## The bulk modulus across crystals that contain aluminium and how to locate a target value

The task is to find, among 14 crystals that contain aluminium, one whose bulk modulus is 77 GPa to within 8 GPa. Each candidate is calculated in turn with PET-OMAD-S in UPET.

The following table gives the formation energy for each candidate, as obtained in earlier calculations.

| candidate | structure | formation energy (eV/atom) |
|---|---|---|
| Al3SbAsP | P3m1 | −0.32 |
| Al2BAsP2 | I-4m2 | −0.24 |
| YScAl2N4 | R-3m | −1.51 |
| Al3Ga2BAs6 | P3m1 | −0.20 |
| AlN | R3m | −1.48 |
| AlInB3N5 | Cm | −0.73 |
| CaAl2 | I4/mmm | −0.12 |
| AlIn2Sb3 | P3m1 | −0.08 |
| Sc2AlC2 | I4/mmm | −0.46 |
| Al2InAs2P | I-4m2 | −0.37 |
| TiNbAl6 | C2/m | −0.41 |
| AlMoN2 | R-3m | −0.90 |
| AlIn3Sb2N2 | Pmm2 | 0.05 |
| AlGa3P4 | P-43m | −0.44 |

Earlier results for crystals that contain aluminium show that those with a higher formation energy mostly have a lower bulk modulus. We use this to guide the choice.

We start with AlMoN2. Its bulk modulus is 310 GPa. Since we are above the target, we move to a higher formation energy. The candidate is AlIn3Sb2N2 (0.05 eV/atom), and it gives 65 GPa. Drawing a straight line through the two latest results, we expect the target at a formation energy of about 0.00 eV/atom. We take AlIn2Sb3, at −0.08 eV/atom, and obtain 46 GPa. Here the rule of thumb fails: AlIn2Sb3 takes us further from the target. The formation energy alone does not decide the result, but we continue. Since we are below the target, we move to a lower formation energy. The candidate is Al2BAsP2 (−0.24 eV/atom), and it gives 96 GPa. From the last two results, a straight line suggests a formation energy of roughly −0.18 eV/atom. Among the candidates still open, Al3Ga2BAs6 is closest with −0.20 eV/atom. It gives 74 GPa. This crystal is the one we were looking for, since its result lies within the tolerance of the target.